This section reports on a search for the strain along [100] under uniaxial stress at which TiNbMo2 (Imm2) attains a transverse strain of 0.46 %, with a tolerance of 0.05 %. All runs use PBE in CP2K. Runs are possible at -1.6, -0.8, +0.8 and +1.6 % and at no other settings.

The initial run was made at +1.6 % and produced -0.48 %.

It is established that a crystal that is stretched in one direction usually shrinks across it. Given that the value so far is too low, the next setting to examine is -0.8 %, and its result is 0.24 %.

A linear estimate from the last two results places the target at about -1.53 %. The run was made at -1.6 %, the closest setting available, and yielded 0.49 %.

The target of 0.46 % is thus reached at -1.6 %, where the value is 0.49 %.